The question is which of 13 films with (100) faces reaches a work function of 3.255 eV, within 0.100 eV. I compute the candidates one by one with LDA in SIESTA 5.4.2. Earlier calculations provide the mean nearest-neighbour distance for each candidate, as follows.

| candidate | crystal structure | film | mean nearest-neighbour distance (Å) |
|---|---|---|---|
| Pd3Pt2(100) | – | 8 Å, Pd at the surface | 2.6563 |
| Al4CuRu(100) | I422 | 9.0 Å | 2.4897 |
| IrRuO4(100) | P-42_1m | 8.9 Å | 1.9159 |
| Ru2SO3(100) | – | 9 Å, S at the surface | 1.9635 |
| Ca2Au2Pb(100) | P4/mbm | 4.0 Å | 2.9387 |
| NbNi3(100) | Pmmn | 6.3 Å | 2.4605 |
| Zr9Ga2Si4(100) | – | 11 Å, Ga at the surface | 2.6413 |
| FeNi(100) | Pmmn | 3.8 Å | 2.3155 |
| Zr9Si4C2(100) | – | 11 Å, C at the surface | 2.3959 |
| Ni4Si3Ge(100) | – | 10 Å, Ge at the surface | 2.2766 |
| Li5Al9In6(100) | – | 10 Å, In at the surface | 2.8082 |
| VO2(100) | rutile | 11.3 Å | 1.8303 |
| Ir2SeO3(100) | – | 9 Å, Se at the surface | 2.0065 |

In earlier results for films with (100) faces, the work function mostly falls as the mean nearest-neighbour distance rises, so a larger mean nearest-neighbour distance points to a smaller work function. I picked candidates on that basis. My first calculation is for Ni4Si3Ge(100) and gives 4.731 eV. Since the value is above the target, I choose Li5Al9In6(100), whose mean nearest-neighbour distance is larger at 2.8082 Å. Its result is 4.114 eV. The result is too high. I move to a larger mean nearest-neighbour distance and try Ca2Au2Pb(100) (2.9387 Å), which gives 3.284 eV. So this crystal is the one I was looking for, found after three runs.